The question here is at which strain along [0001] under uniaxial stress the band gap of ScInN2 (R-3m) reaches 1.83 eV, within 0.02 eV. We answer it with optB88-vdW calculations in VASP. All geometries were relaxed with PBE beforehand. Runs can only be done at the following settings: -1.5, 0, +1.5 and +3 %.

We start at -1.5 % and get 1.97 eV.

The first run already used the setting at one end of the range, and the result came out too high. That leaves only the settings on one side, so the next run uses +1.5 %, which gives 1.77 eV.

The last two runs, joined by a straight line, point to about +0.6 %. So we take 0 %, the closest available setting, which gives 1.88 eV.

No setting hits the target here. 0 % and +1.5 % sit next to each other and their results bracket 1.83 eV, yet both miss the tolerance. The nearest one is 0 %, at 1.88 eV, and interpolating linearly between them puts the target at roughly +0.7 %.